**Searching crystals of space group Pmmm that contain platinum for a crystal with a wanted density**

This search covers 9 crystals of space group Pmmm that contain platinum and targets a density of 13.1 g/cm³ within 0.2 g/cm³. The density is calculated for each candidate in turn, with LDA in VASP. For all candidates, the mean atomic mass is known in advance:

```
candidate   mean atomic mass (u)
Al8Co6CuPt                 51.76
Al8CuPtRu6                 67.56
Pt3GeS4                    98.26
FeNi2Pt                    92.08
Ni3Pt                      92.79
Pt3PbS4                   115.09
Pt3SnS4                   104.02
MnFeCo3Pt3                109.10
Nb3AgPtW3                 141.65
```

We are guided by a trend from earlier results for crystals of space group Pmmm that contain platinum: a higher mean atomic mass mostly comes with a higher density.

Starting with MnFeCo3Pt3, we obtain a density of 15.0 g/cm³. The value is above the target. The next candidate should have a lower mean atomic mass. FeNi2Pt has 92.08 u, and it gives 13.2 g/cm³. With this result the crystal meets the target of 13.1 g/cm³, and we stop after two runs.